### Finding the biaxial strain in the (0001) plane at which W3MoTe2Se6 (P3m1) reaches a target mean nearest-neighbour distance

The exercise asked at which biaxial strain in the (0001) plane the mean nearest-neighbour distance of W3MoTe2Se6 (P3m1) reached 2.557 Å, within 0.001 Å. Calculations with PBE+D3(BJ) in GPAW 26.7.0 were used to answer it. The available settings were -1.5, -0.75, 0, +0.75 and +1.5 %, and no calculations were made between or beyond them.

Starting at 0 %, we found 2.566 Å.

Given a value that was too high, and given that stretching a crystal usually moves its atoms apart, the search moved to −1.5 %. The calculation returned 2.557 Å.

This fell within the tolerance, so the search was complete after two runs.